Target: a minimum direct gap of 2.692 eV for BP (wurtzite), within 0.020 eV. Calculations with LDA in VASP search over biaxial strain in the (11-20) plane. Only the settings 0, +0.75, +1.5 and +2.25 % are available for runs.

Starting at 0 % gives 2.729 eV. The first run used the extreme setting and gave a value that is too high, so only settings on one side remain. The next is +0.75 %, which gives 2.651 eV. Between the neighbouring settings 0 % and +0.75 % the result passes 2.692 eV, yet neither result is within tolerance. Closest: 0 %, with 2.729 eV. Interpolating linearly gives about +0.36 %.